**Using the share of Sn replaced by Si to bring the mean nearest-neighbour distance of SnO2 (rutile) to a chosen value**

We wanted to find the share of Sn replaced by Si at which SnO2 (rutile) had a mean nearest-neighbour distance of 1.987 Å, give or take 0.030 Å. For that we ran r2SCAN in VASP. Only the settings 0, 25, 50, 75 and 100 % are admissible for the calculations.

The first run, at 75 %, gave 1.799 Å. The value was below the target, but a single point did not show the direction, so we tried 100 % next and got 1.762 Å. The result moved away from the target, so 50 %, on the other side, came next. It gave 1.808 Å. Since the last step had not gone far enough, we went on past it to 0 %. That gave 2.062 Å. Going by a straight line through the two latest results, the target sat at roughly 15 %. The closest setting on offer was 25 %, which came out at 1.901 Å. We had bracketed 1.987 Å between the neighbouring settings 0 % and 25 %, but both results missed it by more than the tolerance. 0 % was the closer, with 2.062 Å. If we drew a straight line between the two, it met the target at around 12 %.